# Finding the biaxial strain in the (10-10) plane that gives SiC (P6_3mc) a chosen mean nearest-neighbour distance

For SiC (P6_3mc), we want the biaxial strain in the (10-10) plane that gives a mean nearest-neighbour distance of 1.8873 Å within 0.0007 Å. Calculations with PBEsol in the unnamed code settle this. Keep in mind that runs can be done only at -1, -0.5, 0, +0.5 and +1 %.

Our first run is at 0 %. It yields 1.8852 Å.

So far the result is too low, and stretching a crystal usually moves its atoms apart. That points to +0.5 % as the next setting. It gives 1.8870 Å. This meets the target of 1.8873 Å within the tolerance, so no further runs are needed. In total the search took two runs.